The question is at which biaxial strain in the (001) plane the density of Ba2TiSnO6 (Pmm2) reaches 6.37 g/cm³, within 0.02 g/cm³. This is answered by calculations with PBE in SIESTA 5.4.2. Apart from -2, -1, 0, +1 and +2 %, no settings are accessible to the runs.

At +1 %, a value of 6.21 g/cm³ is obtained. The value so far is too low. Since stretching a crystal usually lowers its density, the next run uses −1 %, which gives 6.37 g/cm³. That lies within the tolerance, and no further runs were needed.